Using PET-OMat-S in UPET, we searched for the share of P replaced by Sb giving a shear modulus of 50 GPa for ZnGeP2 (I-42d), to within 1 GPa. The search was limited to the settings for which runs were possible, namely 0, 25, 50, 75 and 100 %.

Starting at 25 %, we obtained 40 GPa.

As the value was too low and the direction unclear, we made a second run at 50 %. The result was 30 GPa.

Reversing direction, we ran at 0 %, with a result of 50 GPa.

This met the target of 50 GPa within the tolerance after three runs in total.

All runs are collected in the following table in the order they were carried out.

```json
[
  {"share replaced (%)": 25, "shear modulus (GPa)": 40},
  {"share replaced (%)": 50, "shear modulus (GPa)": 30},
  {"share replaced (%)": 0, "shear modulus (GPa)": 50}
]
```